Which of the 14 crystals of space group C2 has an electronic permittivity of 2.83, to within 0.10? Calculations with PBEsol in VASP 6.6.1 answer this, taking one candidate at a time.

Earlier calculations give the following values of band gap for the candidates.

| candidate | band gap (eV) |
|---|---|
| Li4ZrTiO6 | 2.951 |
| ZrTi2O6 | 3.744 |
| SiO2 | 5.734 |
| YInSi2O7 | 3.621 |
| B3BiO6 | 3.872 |
| Cs3RbO4 | 1.720 |
| HfTi2O6 | 3.799 |
| Ga3As2PO12 | 3.372 |
| Mg3ZnSi4O12 | 4.086 |
| B3SbO6 | 3.865 |
| Al2Au2SeS3 | 1.603 |
| ZrSi3Ge2N8 | 1.841 |
| Al2Ag2SeS3 | 1.628 |
| B3AsO6 | 4.612 |

Among crystals of space group C2, a larger band gap has in earlier results mostly gone with a lower electronic permittivity. The choice of candidates follows this rule. Run 1: Al2Au2SeS3, 8.07. Too high. Next: SiO2, with a larger band gap (5.734 eV). Result: 2.05. Too low. Next: B3AsO6, with a smaller band gap (4.612 eV). Result: 3.22. The closest result, 3.22, belongs to B3AsO6. According to the results and the rule that guided the search, the wanted crystal should have a band gap of at least 4.612 eV and at most 5.734 eV. Since no untried candidate lies in this range, the search ends here, after three runs.